Goal: find the biaxial strain in the (001) plane at which BiIO (P4/nmm) has a minimum direct gap of 1.44 eV, give or take 0.02 eV. Method: LDA in PySCF. Structures: relaxed earlier with PBE+D3(BJ), then used as they were. The settings we could run are -0.8, 0, +0.8 and +1.6 %. Nothing in between was computed.

Starting at 0 % gives 1.68 eV. Above target. To see which way to go, the next run is at +0.8 %, with 1.56 eV. A straight line through the last two runs reaches the target at about +1.60 %. The nearest available setting is +1.6 %, which gives 1.44 eV. Close enough to the target of 1.44 eV. Done after three runs.